## In search of the right strain along [100] under uniaxial stress: the transverse strain of YScGaInN4 (P2/m)

The aim here is to find the strain along [100] under uniaxial stress at which YScGaInN4 (P2/m) attains a transverse strain of −0.32 %, to within 0.03 %. The answer comes from calculations with PBEsol, run in VASP 6.6.1. Calculations are available only at the following settings: -1.6, -0.8, +0.8 and +1.6 %.

Starting at −0.8 % gives a value of 0.18 %.

It is well established that a crystal that is stretched in one direction usually shrinks across it. As the current result was too high, the setting +1.6 % was the sensible next choice, and it returned −0.32 %.

With this result inside the tolerance, the search is complete after two runs.